We ask at which biaxial strain in its plane the mean nearest-neighbour distance of HfTeSe (single layer) reaches 2.77 Å within 0.01 Å, and answer this with PBEsol calculations in GPAW. We compute this quantity only at 0, +1.5, +3 and +6 %.

The search begins at 0 %, which yields 2.72 Å. The value so far is too low. Since stretching a crystal usually moves its atoms apart, the next run uses +3 %, which gives 2.74 Å. A straight line through the last two runs reaches the target at about +7.5 %. The nearest available setting, +6 %, gives 2.77 Å. With this value inside the tolerance around the target of 2.77 Å, the search concludes.